We look for the strain along [111] under uniaxial stress at which BP (zinc blende) has a mean nearest-neighbour distance of 1.9839 Å, within 0.0006 Å, and run GFN1-xTB calculations in tblite to find it. We pick the answer from -0.75, 0, +0.75 and +1.5 %, because those are the only settings we can run.

Our first run uses 0 % and returns 1.9810 Å. So far the result is too low. We know that stretching a crystal usually moves its atoms apart, so the next run uses +0.75 % and gives 1.9825 Å. From the last two runs, a linear estimate gives about +1.45 %. The nearest setting we can use is +1.5 %, and it gives 1.9841 Å. With this result inside the tolerance, the search is complete.